This search looks for the uniaxial strain along z at which the band gap of InP (zinc blende) equals 0.54 eV within 0.01 eV. Each run is a PBEsol calculation in the unnamed plane-wave code. The workflow only runs at a fixed set of settings, so I can choose among 0, +0.46, +1.82 and +3.12 % and no other values.

Starting at 0 %, I get 0.57 eV. Because the first run, at the end of the range, gave a value that was too high, I could only move in one direction. I chose +0.46 % and obtained 0.54 eV. This result is close enough to the target of 0.54 eV, and I end the search after two runs.